At which biaxial strain in the (11-20) plane does SiGe2Pb (R3m) reach a mean nearest-neighbour distance of 2.487 Å, within 0.002 Å? PBE calculations in GPAW answer this. The calculations can be run at -3, -2, -1 and 0 % and at no other setting.

First, at 0 %, the result is 2.517 Å. Stretching a crystal usually moves its atoms apart. With the value too high, the search moves to −2 %, which gives 2.488 Å. The target of 2.487 Å is met within the tolerance, and the search stops here.